## Search for the biaxial strain in its plane that yields a target band gap in Mo3Te2Se3S (single layer)

A target band gap of 1.901 eV for Mo3Te2Se3S (single layer), within 0.005 eV, is approached by varying the biaxial strain in its plane, with each run computed using HSE06@PBE in GPAW. The geometries used here were obtained from an earlier relaxation with PBEsol. Calculations were restricted to -0.5, 0, +0.5 and +1 %.

The first run, at +1 %, gives 1.849 eV. The value from the first run at an extreme setting was found to be too low, which left settings on one side only. 0 % was taken next and gave 1.941 eV.

The target is estimated at roughly +0.43 % by a straight line through the last two points. The calculation is performed at the nearest available setting, +0.5 %, giving 1.900 eV. The tolerance is therefore satisfied, and the search was completed after three runs.

A complete list of the runs, in order of execution, is provided in the following table.

\begin{tabular}{lr}
\hline
strain (\%) & band gap (eV) \\
\hline
1 & 1.849 \\
0 & 1.941 \\
0.5 & 1.900 \\
\hline
\end{tabular}